**Solution: choosing the strain along [001] under uniaxial stress that gives Ba2ZrTiO6 (Fm-3m) its wanted minimum direct gap**

For Ba2ZrTiO6 (Fm-3m), find the strain along [001] under uniaxial stress at which the minimum direct gap comes to 2.27 eV within 0.01 eV. Each run is a calculation with PBEsol in ABINIT 10.8.3. The setting must be one of -3.6, -2.4, -1.2 and 0 %, as no other runs are possible.

The first run, at 0 %, gives 2.33 eV. Result of the first run: too high, at an extreme setting. That leaves the settings on one side only. Next: -1.2 %, which gives 2.30 eV. A straight line through the last two runs reaches the target at about -2.4 %. The nearest available setting is -2.4 %, which gives 2.27 eV. With 2.27 eV at -2.4 %, the target of 2.27 eV is met after three runs.